This section looks for the biaxial strain in the (001) plane that gives Ga8In2Sb5As5 (Cm) an in-plane stress of -2.29 GPa, allowing a tolerance of 0.20 GPa. The calculations were carried out with PBEsol in the unnamed plane-wave code. In practice, runs were possible at the following settings and no others: -2, -1, +1 and +2 %.

I started at +1 %, which gives 0.87 GPa. It is known that more stretching needs more tensile stress. As the result up to this point was too high, this pointed towards -1 %, which gave -1.10 GPa. The last two runs, joined by a straight line, point to about -2.2 %. At -2 %, the closest setting to that, the value is -2.27 GPa. This is close enough to -2.29 GPa to meet the tolerance, and so the search ended.